Lattice parameter c of YSb (rock salt) as a function of share of Sb replaced by As

Calculations with Quantum ESPRESSO at the PBE level are used to find the share of Sb replaced by As at which YSb (rock salt) has a lattice parameter c of 6.214 Å ± 0.020 Å. The permitted settings are 0, 33.3, 66.7 and 100 %. No other values can be requested.

At 100 %, the first calculation yields 5.825 Å. 66.7 % is run second. The first run used an extreme setting and gave too low a value, which leaves only settings on one side. The value for 66.7 % is 5.976 Å. Fitting a straight line to the last two results puts the target near 14 %. The run at 0 %, the closest available setting, gives 6.205 Å. The result matches 6.214 Å within the tolerance. The search ends after three runs.